Calculations with SevenNet-0 in SevenNet 0.13.0 are made, one candidate after another, to find which of 9 crystals of space group R3m reaches a maximum zone-centre phonon frequency without LO shift of 311.9 cm⁻¹ within 10.0 cm⁻¹.

The mean atomic mass is already known for each candidate and is listed below:

```
candidate   mean atomic mass (u)
In2CS                         68
Ge9Sn                         77
Zr2Hf2NbN5                    70
Ga5SbP2N2                     56
ScZnInO4                      41
In7As6P                       92
Li2Mg2PN                      18
Ti3AlRu8                      82
Hf2Ti2TaN5                    70
```

Within crystals of space group R3m, earlier calculations show that a lower maximum zone-centre phonon frequency without LO shift mostly accompanies a higher mean atomic mass. Candidates are chosen with this in mind. In2CS is calculated first and gives 580.4 cm⁻¹. Since the value is too high, In7As6P is calculated next, its mean atomic mass (92 u) being higher. The result is 291.9 cm⁻¹. On a linear estimate from the two most recent results, the target corresponds to a mean atomic mass near 90 u. The closest remaining candidate is Ti3AlRu8, at 82 u. Its result is 415.8 cm⁻¹. The search is concluded with a negative result. According to the results so far and the rule applied, the mean atomic mass of the sought crystal ought to lie in the interval from 82 u to 92 u. Every untried candidate lies outside it. The closest value recorded is 291.9 cm⁻¹, for In7As6P.